Using GPAW 26.7.0 and PBE, we sought the thickness of a film with (11-20) faces at which the surface energy of HfSiC2 (R3m) comes to 1.35 J/m², with a tolerance of 0.02 J/m². The possible settings are 5, 6.6, 8.3 and 9.9 Å, and no others.

At 8.3 Å, the starting value is 1.45 J/m². Since the value is too high and one run leaves the direction open, we test 6.6 Å and get 1.50 J/m².

The last step went the wrong way, so the next run is at 9.9 Å, on the other side. It gives 1.35 J/m². The target, 1.35 J/m², is met within tolerance, and the search ends.